Our goal here: a lattice parameter a of 4.5366 Å for HfN (rock salt), within 0.0010 Å, by choosing the right share of Hf replaced by Cd. All runs are done with HISS in the unnamed code. The available settings are 0, 3.7, 6.25 and 12.5 %. Nothing in between can be computed.

The first run, at 0 %, gives 4.5099 Å. The first run, at the outermost setting, gave a value that is too low. With that, the search can only move in one direction. Next comes 3.7 %, with a result of 4.5173 Å. From the last two runs, a linear estimate puts the target at roughly 13.4 %. We run at 12.5 %, as close as we can get, and obtain 4.5373 Å. That is close enough to 4.5366 Å, and the search ends after three runs.